We look for the biaxial strain in the (0001) plane at which Cd4Te2SeS (P3m1) has an in-plane stress of −1.2 GPa, within 0.1 GPa, using r2SCAN in VASP. Runs are possible only at the following settings: -1.5, -0.75, +0.75 and +1.5 %.

Our first run is at +1.5 %. It yields 1.1 GPa. Our value is too high. It is known that more stretching needs more tensile stress. Following that, we try −0.75 % and obtain −0.6 GPa.

From the last two runs, a linear estimate places the target at about −1.54 %. At −1.5 %, the nearest available setting, we obtain −1.2 GPa. That is close enough to the target of −1.2 GPa, and the search stops.